**Which biaxial strain in the (110) plane gives TaN (I4_1md) the wanted density**

I looked for the biaxial strain in the (110) plane that gives TaN (I4_1md) a density of 15.304 g/cm³, allowing 0.020 g/cm³ either way. The calculations use r2SCAN in VASP 6.6.1. The available runs cover -1.5, -1, -0.5 and 0 % and nothing in between.

The first run, at 0 %, gives 14.956 g/cm³. With the value too low, I used what is known from physics: stretching a crystal usually lowers its density. That pointed me to -0.5 %, and the run gave 15.065 g/cm³. The linear estimate from the last two points is -1.60 %. I take -1.5 % as the nearest available setting. It gives 15.291 g/cm³. This lies close enough to the target of 15.304 g/cm³, and I stopped after three runs.